This entry records a search among 13 crystals of space group P3m1 for one with a Young's modulus of 153.7 GPa, within 6.0 GPa. Candidates are calculated one after another with PBEsol, using the unnamed code. Each candidate's mean nearest-neighbour distance is already known from earlier work and is given in the table below.

```
candidate     mean nearest-neighbour distance (Å)
AlGaIn4P6                                  2.4589
Ga4In2Sb3As3                               2.5389
TaSi2C3                                    1.9296
AlIn3N4                                    2.0500
Hg4SeS3                                    2.5570
Si7Sn5                                     2.5083
AlIn5N6                                    2.0842
ZrNbSi                                     2.5599
Al2Ga4Sb3As3                               2.5134
GaB2P3                                     2.0176
MgZn5Te5S                                  2.5638
Al2GaInSb4                                 2.6811
GaIn3N4                                    2.0722
```

Earlier results for crystals of space group P3m1 show that those with a larger mean nearest-neighbour distance mostly have a lower Young's modulus, which guides the choice of candidate.

The search starts with Ga4In2Sb3As3, which gives 75.2 GPa.

This is too low, so a crystal with a smaller mean nearest-neighbour distance is tried next: AlIn5N6, whose mean nearest-neighbour distance is 2.0842 Å. It gives 153.0 GPa.

With this result the crystal sought has been found, and the search ends.